Among 10 crystals with the antifluorite structure, the workflow searches for one with a minimum direct gap of 1.17 eV within 0.10 eV. The minimum direct gap is obtained from HSE06 calculations in VASP 6.6.1, one candidate at a time. Before these calculations, the structures had been relaxed with a different method, PBEsol. The mean atomic mass of each candidate is already known and is listed below.

| candidate | mean atomic mass (u) |
|---|---|
| Mg2Ge | 40 |
| Ca2Pb | 96 |
| Li2O | 10 |
| Na2Te | 58 |
| Na2S | 26 |
| K2O | 31 |
| Ca2Sn | 66 |
| Rb2O | 62 |
| K2Se | 52 |
| Na2O | 21 |

In earlier results for crystals with the antifluorite structure, the minimum direct gap mostly falls as the mean atomic mass rises, so that a higher mean atomic mass goes with a smaller minimum direct gap. The candidates are chosen accordingly.

For the first candidate, Li2O, the calculation gives 7.13 eV.

Since the value is too high, a candidate with a higher mean atomic mass is chosen next. This is Ca2Pb, whose mean atomic mass is 96 u, and its result is 1.14 eV.

With this result inside the tolerance, the crystal is identified, and the workflow stops after two runs.